The task is to find which of 12 crystals that contain indium has a band gap of 0.65 eV, to within 0.09 eV. Calculations with HSEsol in VASP 6.6.1 give the band gap of one candidate at a time. All calculations start from structures that PBEsol had already relaxed. The known mean atomic mass of the candidates is collected in the following table.

```
candidate           mean atomic mass (u)
InAlN2 (P-4m2)                     42.45
InCuSnO4 (Pmc2_1)                  51.58
In3As2P (C222_1)                   87.55
Sc3AlInN5 (Imm2)                   34.67
GaInP2 (P-4m2)                     61.62
Al3Ga2InAs4P2 (P1)                 58.07
Al3InN4 (P3m1)                     31.47
GaInSb2 (Ima2)                    107.02
AlIn2AsP2 (P3m1)                   65.58
Ga2In2SbP3 (Pmm2)                  72.97
Ga2InBiO6 (P-3m1)                  55.92
ScGaIn2O6 (P-6m2)                  44.03
```

Earlier results for crystals that contain indium show that those with a higher mean atomic mass mostly have a smaller band gap, and this guides the choice of the next candidate.

A calculation for GaInSb2, the first candidate, yields 0.26 eV. Since the value is too low, the search moves to Ga2In2SbP3, whose mean atomic mass is lower at 72.97 u. Its result is 0.56 eV. The search therefore ends with this crystal, after two runs.